To find a formation energy of −1.009 eV/atom within 0.020 eV/atom among 10 crystals of space group Cm that contain phosphorus, the candidates are calculated one by one with r2SCAN in GPAW.

The table below lists the volume per atom of every candidate, taken from earlier calculations.

```
candidate   volume per atom (Å³)
Ga8As7P                    22.58
TaWMoP3                    14.93
Na4Mg4Sb3P                 30.30
B4PN3                       7.33
Ta2Nb4AsP5                 16.17
Ta3Nb3As5P                 17.22
KPH2SeO3                   14.97
TaNbP2                     15.89
Al5AsP4                    21.04
Al2Ga6As7P                 22.60
```

The choice of candidates is guided by earlier results for crystals of space group Cm that contain phosphorus, in which a larger volume per atom mostly coincides with a higher formation energy. The calculation for Al2Ga6As7P, taken first, yields −0.504 eV/atom. This result is too high, so the next candidate has a smaller volume per atom: KPH2SeO3, with 14.97 Å³. It gives −1.547 eV/atom. From a linear estimate, the target corresponds to a volume per atom of about 18.91 Å³. The search continues with Ta3Nb3As5P, whose volume per atom of 17.22 Å³ is nearest, and obtains −0.776 eV/atom. A straight line through the last two results places the target at a volume per atom of about 16.54 Å³. Of the remaining candidates, Ta2Nb4AsP5 comes closest with 16.17 Å³, and it gives −1.023 eV/atom. With this result the search for a crystal matching −1.009 eV/atom is complete.